**A search among films that contain oxygen for a given electron affinity**

We searched among 12 films that contain oxygen for one with an electron affinity of 4.91 eV, within 0.10 eV, calculating the electron affinity with HSE06 in VASP for one candidate at a time. All calculations were performed on structures that had previously been relaxed with PBEsol.

The candidates and their band gap, taken from earlier calculations, are summarised in the following table.

| candidate | crystal structure | film | band gap (eV) |
|---|---|---|---|
| Al2O3(0001) | R-3c | 8.7 Å | 6.4 |
| TiGeO4(001) | I4_1/a | 10.2 Å | 4.1 |
| TeO2(101) | P4_12_12 | 8.1 Å | 3.4 |
| La2YCu3O6(110) | C2/m | 3.6 Å | 3.2 |
| Nd2O3(0001) | P-3m1 | 6.0 Å | 4.0 |
| TiSiN2O(010) | Cc | 8.7 Å | 3.0 |
| Ta2O5(110) | Cmmm | 11.1 Å | 3.9 |
| BiVO4(110) | I4_1/amd | 7.7 Å | 3.4 |
| Al3GaO6(0001) | – | 9 Å, Ga at the surface | 5.6 |
| NaNO2(100) | Imm2 | 8.9 Å | 4.2 |
| La2ScInO6(010) | P2_1/c | 5.7 Å | 4.2 |
| SiGeO4(001) | P-42_1m | 11.2 Å | 2.8 |

Earlier results for films that contain oxygen show that those with a larger band gap mostly have a smaller electron affinity, and this trend guided the choice among the candidates.

The search started with La2ScInO6(010), whose electron affinity comes out as 1.59 eV.

The value falls short of the target, and we therefore selected SiGeO4(001), whose band gap of 2.8 eV is smaller. Its calculation gives 4.97 eV.

With agreement within the tolerance, this crystal is the one sought, found after two runs.